Which of 12 crystals of space group P3m1 has a minimum optical phonon frequency of 259 cm⁻¹, within 7 cm⁻¹? We calculate the minimum optical phonon frequency for one candidate at a time with r2SCAN in the unnamed code. The following table lists the bulk modulus for each candidate, taken from earlier calculations.

| candidate | bulk modulus (GPa) |
|---|---|
| AgPdSnSb | 78.3 |
| Al3CoCu | 136.1 |
| AgRh2Ru | 218.0 |
| AlCuIr2 | 236.7 |
| Hf2NbC2N | 269.6 |
| Zn4Hg2Te3Se3 | 50.8 |
| TiVCN | 295.7 |
| TaNbC | 252.2 |
| GaIn2Sb2As | 50.1 |
| Al2CuAu | 119.0 |
| MgCd5Se3S3 | 55.3 |
| GaNiCu | 147.3 |

For crystals of space group P3m1, earlier results indicate that the bulk modulus and the minimum optical phonon frequency mostly rise together. The search therefore picks candidates by their bulk modulus.

First, we calculate MgCd5Se3S3 and obtain 23 cm⁻¹. The result lies below the target. We move to a higher bulk modulus and take TiVCN (295.7 GPa), which yields 257 cm⁻¹. This crystal is the one the search looks for, so the search ends here.